Problem: which of the 11 crystals that contain bromine has a minimum direct gap of 2.08 eV, to within 0.10 eV? The minimum direct gap is calculated with PBEsol+D3 in SIESTA 5.4.2, one candidate at a time. The following table lists the mean nearest-neighbour distance for each candidate, taken from earlier calculations.

| candidate | mean nearest-neighbour distance (Å) |
|---|---|
| MgZnBr4 (P2/m) | 2.62 |
| BiSBr (Pnma) | 2.79 |
| Na3BrCl2 (P-3m1) | 2.83 |
| BaBrF (P4/nmm) | 2.87 |
| NaAgBr2 (R-3m) | 2.86 |
| CsPb2Br5 (I4/mcm) | 3.07 |
| NaBr (rock salt) | 2.94 |
| MgB2Br8 (P-3m1) | 2.08 |
| K3BrCl2 (P-3m1) | 3.16 |
| ZnGeBr6 (R3) | 2.53 |
| LiAsBr4 (C2/m) | 2.66 |

In earlier results for crystals that contain bromine, the mean nearest-neighbour distance and minimum direct gap mostly rise together, a larger mean nearest-neighbour distance going with a larger minimum direct gap. This shapes the choice.

1. First, BaBrF: 5.04 eV.
2. The result is too high, so a crystal with a smaller mean nearest-neighbour distance comes next: MgB2Br8, with a mean nearest-neighbour distance of 2.08 Å. It gives 2.03 eV.

This crystal therefore meets the requirement, which ends the search.